# Finding the biaxial strain in the (001) plane at which PtMo3 (Pm-3n) reaches a target strain normal to the plane

The aim of this numerical experiment is to find the biaxial strain in the (001) plane at which the strain normal to the plane of PtMo3 (Pm-3n) reaches -1.24 %, within 0.10 %, using r2SCAN calculations in VASP 6.6.1. Runs are available at -2, -1, +1 and +2 % and at no other setting.

Starting at -2 %, we obtain 1.41 %. As the current result is too high and a crystal that is stretched in a plane usually gets thinner across it, the search continues on the side this indicates, with -1 %. That run gives 0.69 %. A straight line through the last two runs reaches the target at about +1.7 %. The nearest available setting is +2 %, and there the calculation gives -1.25 %. That is close enough to the target, so the search stops at this point, having taken three runs.